Biaxial strain in the (001) plane as a control on the density of TiN (rock salt)

Which biaxial strain in the (001) plane gives TiN (rock salt) a density of 5.58 g/cm³, within 0.01 g/cm³, is the question here, and calculations with AM05 in SIESTA settle it. Runs are available at -1.5, -0.75, 0, +0.75 and +1.5 % and at no other settings.

The first run, at 0 %, gives 5.49 g/cm³.
The search now has a value that is too low. Because stretching a crystal usually lowers its density, it turns to -0.75 %, and this run produces 5.56 g/cm³.
Still short of the target after a step in the right direction, the search proceeds to -1.5 % and finds 5.63 g/cm³.
Neither -1.5 % nor -0.75 % brings the result within the tolerance, although the target of 5.58 g/cm³ lies between their values. The search therefore reports -0.75 % as the closest, with 5.56 g/cm³, and estimates from a straight line between the two that the target lies at about -0.96 %.